This section searches 9 crystals that contain lithium for one with a band gap of 8.375 eV, within 0.200 eV, calculating one candidate at a time with DD-RSH-CAM in VASP. The crystal structures were relaxed with PBEsol before these calculations.

The following table lists the known mean atomic mass of every candidate.

```json
[
  {"candidate": "LiAlO2 (R-3m)", "mean atomic mass (u)": 16.5},
  {"candidate": "Li2ZnSiS4 (I-4)", "mean atomic mass (u)": 29.4},
  {"candidate": "Li3NbTe3Se (R3m)", "mean atomic mass (u)": 71.9},
  {"candidate": "Li3AlGa2O6 (C2/m)", "mean atomic mass (u)": 23.6},
  {"candidate": "Li2Ga2TeS3 (C2)", "mean atomic mass (u)": 47.1},
  {"candidate": "Li3Al2GaO6 (C2/m)", "mean atomic mass (u)": 20.0},
  {"candidate": "Li4GeO4 (Cmcm)", "mean atomic mass (u)": 18.3},
  {"candidate": "Li8GeSnO8 (Amm2)", "mean atomic mass (u)": 20.8},
  {"candidate": "LiGaO2 (R-3m)", "mean atomic mass (u)": 27.2}
]
```

Guiding the choice is a trend seen in earlier results for crystals that contain lithium: a higher mean atomic mass mostly goes with a smaller band gap.

The first candidate is Li3AlGa2O6, with a band gap of 8.153 eV. For Li8GeSnO8, chosen for its lower mean atomic mass of 20.8 u after a result that was too low, the calculation gives 7.077 eV. Against the rule of thumb, Li8GeSnO8 moved the result away from the target. Clearly the mean atomic mass is not the only factor, and the search goes on. With the value below the target, LiAlO2 is tried next for its lower mean atomic mass of 16.5 u. The result is 10.447 eV. Next is Li4GeO4, with a mean atomic mass of 18.3 u, closest among the remaining candidates to the estimate of 19.1 u from a straight line through the last two results. It gives 8.406 eV. The target of 8.375 eV is met within the tolerance by this crystal, and no further candidates are needed.